This workflow looks for the pressure that brings the density of Mn2CoIr (C2/m) to 13.38 g/cm³, with a tolerance of 0.02 g/cm³. The calculations use PBEsol in VASP 6.6.1. The set of settings for which runs can be carried out is fixed to 0, 2.5, 5 and 7.5 GPa.

The first run, at 7.5 GPa, gives 13.59 g/cm³. A result that is too high can be corrected with a known relation, namely that pressure raises the density. Following it, the search continues at 5 GPa, which gives 13.49 g/cm³.

From the last two runs, a linear estimate puts the target at about 2.3 GPa. The run is made at 2.5 GPa, the nearest available setting, and gives 13.38 g/cm³. That is close enough to the target of 13.38 g/cm³, and the search stops after three runs.